Picking one of the crystals that contain tellurium by its band gap

The question: which of 9 crystals that contain tellurium has a band gap of 1.665 eV, within 0.070 eV? The band gap is calculated with mBJ in VASP 6.6.1, one candidate at a time. These calculations use structures that were relaxed with PBE.

For each candidate, the mean atomic mass is already known:

```
candidate    structure  mean atomic mass (u)
MgZnTe2           P3m1                    86
Cd4HgTe5          Imm2                   129
CuAg2TeS3I          Cm                    79
Mg2Hg2Te3Se       Pmm2                   114
Si2Te3S             C2                    79
Cd5TeSe2S2       I-4m2                    91
Mg6Te2SeS3        P31m                    48
ZnTeO4            Pnma                    43
CdHgTeSe           R3m                   130
```

The trend holds within crystals that contain tellurium. Earlier results link a higher mean atomic mass to a smaller band gap in most cases. So the mean atomic mass guides the choice.

The search begins with Cd4HgTe5, which gives 1.214 eV. Too low. The next choice is Mg2Hg2Te3Se, whose mean atomic mass is lower, at 114 u. Its result is 1.185 eV. The result for Mg2Hg2Te3Se moved away from the target, against the rule of thumb. So the mean atomic mass is not all that counts. The search continues. We are below the target. We pick a crystal with a lower mean atomic mass. That is MgZnTe2, with 86 u, and it gives 2.477 eV. We are above the target. We pick a crystal with a higher mean atomic mass. That is Cd5TeSe2S2, with 91 u, and it gives 1.673 eV. That crystal meets the target of 1.665 eV. The search ends after four runs.